Using Quantum ESPRESSO 7.5 with PBE, we search for the pressure at which the linear thermal expansion coefficient at 300 K of LiF (rock salt) equals 26 ×10⁻⁶/K within 1 ×10⁻⁶/K. Calculations are possible at 0, 5, 10, 15 and 20 GPa, but not at any setting in between.

The first run, at 0 GPa, gives 36 ×10⁻⁶/K. At the extreme setting the value is too high. With no setting further out to try, the search has to continue on the opposite side, and 5 GPa is the next candidate. Its result is 26 ×10⁻⁶/K. This result is close enough to the target, so no further runs are needed.